Finding the biaxial strain in the (10-10) plane at which Cr2AlC (P6_3/mmc) attains a chosen density of states near the Fermi level

This section concerns the biaxial strain in the (10-10) plane needed for the density of states near the Fermi level of Cr2AlC (P6_3/mmc) to reach 0.882 states/eV per atom, within a tolerance of 0.005 states/eV per atom. I ran LDA calculations in CP2K at successive settings. Before these calculations, I had relaxed all structures with r2SCAN. Calculations can be carried out only at the following settings: 0, +1, +2 and +3 %.

I started the search at 0 %, which gave 0.823 states/eV per atom.

My first run, at an end of the range of settings, fell short of the target. With every remaining setting on one side of it, I continued with +2 % and obtained 0.883 states/eV per atom.

This lies within the tolerance around the target of 0.882 states/eV per atom, so I ended the search after two runs.

Interpolating between the runs, exactly 0.882 states/eV per atom would be reached at about +1.97 %.